## Finding the pressure that gives AlFe3 (Fm-3m) a chosen density

We ask at which pressure the density of AlFe3 (Fm-3m) reaches 7.4 g/cm³, within 0.1 g/cm³, and answer with PET-OMat-S calculations in UPET. The answer has to come from a fixed set of settings, because runs are possible only at 0, 2.5, 5 and 10 GPa.

We begin at 5 GPa, which gives 7.2 g/cm³. So far the result is too low. We know that pressure raises the density. This points us to 10 GPa, and the run there gives 7.5 g/cm³. We are now within the tolerance, so no further run is needed. The search takes two runs in total. Interpolating between the runs, we would reach exactly 7.4 g/cm³ at about 8.33 GPa.